### Finding a crystal with a chosen formation energy among crystals that contain niobium

r2SCAN calculations in the unnamed plane-wave code, one candidate at a time, are used to find which of 8 crystals that contain niobium has a formation energy of -0.78 eV/atom to within 0.09 eV/atom.

Earlier calculations give the volume per atom of each candidate:

| candidate | volume per atom (Å³) |
|---|---|
| Li2Nb2N3F3 (C2) | 11.685 |
| NbW2 (I4/mmm) | 16.511 |
| TaNb3Ga4O16 (I-42m) | 12.127 |
| NbAl2Ru3 (P-3m1) | 14.139 |
| TiNb5Ru7W (Amm2) | 15.540 |
| BaSrZrNbO6 (Pmmm) | 14.014 |
| TiNbAl5Mo (P4/mmm) | 15.747 |
| ZrNbMoC2 (R3m) | 13.255 |

In earlier results for crystals that contain niobium, volume per atom and formation energy mostly rise together: a larger volume per atom goes with a higher formation energy. The next candidate is chosen on that basis. Starting with BaSrZrNbO6: -3.31 eV/atom. Below target. Next is NbW2, with a larger volume per atom of 16.511 Å³: -0.06 eV/atom. Drawing a straight line through the last two results gives about 15.958 Å³ for the volume per atom. Of those left, TiNbAl5Mo (15.747 Å³) is nearest: -0.32 eV/atom. Linear estimate: target near volume per atom 14.395 Å³. NbAl2Ru3, at 14.139 Å³, is closest among those left and gives -0.73 eV/atom. This crystal meets the target within the tolerance. The search stops here.